## Screening of crystals of space group P4/mmm for a target elastic constant C33

The search concerned 15 crystals of space group P4/mmm. An elastic constant C33 of 53 GPa, with a tolerance of 10 GPa, was to be found, and the candidates were calculated one at a time at the PET-OMat-S level with UPET 0.3.1.

The table below gives the volume per atom of each candidate, as obtained in earlier calculations.

| candidate | volume per atom (Å³) |
|---|---|
| AlCu2W | 13.38 |
| Mn2PdRh | 14.67 |
| TiNbCo2 | 13.61 |
| Fe2NiIr | 12.55 |
| Ba2MnHgO4 | 19.61 |
| BaSrPCl | 32.19 |
| Ba2MgHgO4 | 19.38 |
| NbIn2Ni9 | 12.76 |
| NaLaBiI | 36.39 |
| Zn2Al3Ni5 | 12.02 |
| VW2MoSi8 | 13.45 |
| Co2NiIrGe4 | 13.29 |
| AlCd7 | 22.14 |
| Al2RhRu | 13.49 |
| NbAl6W | 15.59 |

Since, for crystals of space group P4/mmm, a larger volume per atom has mostly been accompanied by a lower elastic constant C33 in earlier results, candidates are chosen with this in view. The calculations began with Co2NiIrGe4, whose elastic constant C33 came out as 173 GPa. Since the last result was too high, a candidate with a larger volume per atom was taken. For AlCd7 (22.14 Å³), 59 GPa was obtained. The target of 53 GPa is thus met within the tolerance, and the search is concluded after two runs.